The aim here is to find the biaxial strain in the (001) plane that gives Al2GaInP4 (Cm) a minimum direct gap of 1.41 eV, within 0.02 eV. I ran the calculations with LDA in CP2K. Before these calculations, the crystal structures were relaxed with PBEsol. The settings are limited to -4.5, -3, -1.5 and 0 %, so any run has to use one of them.

At −1.5 %, the first run gave 1.53 eV.

The result lies above the target, but one run says nothing about the direction, so I added a run at −3 %. That gave 1.42 eV.

Since this lies within the tolerance, no further runs were needed. The search took two runs in total.